The target is a maximum zone-centre phonon frequency without LO shift of 309.86 cm⁻¹ with a tolerance of 20.00 cm⁻¹, among 12 crystals of space group Pnma. Calculations use PBE in VASP, one candidate at a time.

From earlier calculations, the candidates have the following mean nearest-neighbour distances:

```
candidate  mean nearest-neighbour distance (Å)
ZnTeO4                                   1.883
BaI2                                     3.543
SrCaSi                                   3.120
SrH2                                     2.477
ZrPtSi                                   2.589
IrSi                                     2.426
NiSi                                     2.288
LaSeBr                                   3.045
LiMgP                                    2.549
SrF2                                     2.489
Mg3PN                                    2.228
YAlO3                                    1.989
```

The choice follows a trend from earlier results for crystals of space group Pnma: where the mean nearest-neighbour distance is larger, the maximum zone-centre phonon frequency without LO shift is mostly lower.

We begin with Mg3PN. Its maximum zone-centre phonon frequency without LO shift comes out as 570.71 cm⁻¹. The last result is above the target, so ZrPtSi follows, whose mean nearest-neighbour distance of 2.589 Å is larger. It yields 368.19 cm⁻¹. The result lies above the target. A crystal with a larger mean nearest-neighbour distance comes next, LaSeBr (3.045 Å), and gives 165.33 cm⁻¹. No untried candidate has a mean nearest-neighbour distance between 2.589 Å and 3.045 Å, which is where the results and the search rule place the wanted crystal. The search therefore stops here. Of all results, the one for ZrPtSi came closest, with 368.19 cm⁻¹.